At which pressure does the quasiparticle mass enhancement of Mn3Si (Pm-3n) reach 1.76, within 0.01? We answer this with PBEsol+DMFT calculations in w2dynamics. The crystal structures had been relaxed with PBEsol before these calculations. DMFT describes the paramagnet at 600 K. You can only run the calculation at the following settings: 0, 2, 4, 6 and 8 GPa.

Our first run is at 0 GPa. The result is 1.83. Our first run sat at the end of the range of settings, and its value came out too high. Only settings on one side remain, so we try 4 GPa next, which gives 1.78. From a straight line through the last two points, the target should lie near 5.6 GPa. The closest setting we can use is 6 GPa, and there the result is 1.76. That meets the target of 1.76 within the tolerance, and the search ends.